The pressure giving BP (zinc blende) a density of 3.22 g/cm³ (within 0.02 g/cm³) is sought. Each run uses PBE in SIESTA. Runs are available only at 0, 5, 10 and 20 GPa.

First run at 5 GPa gives 2.98 g/cm³. 20 GPa was chosen next because pressure raises the density and the value so far is too low. It gives 3.21 g/cm³. This is within the tolerance around the target of 3.22 g/cm³, so the search ends here after two runs.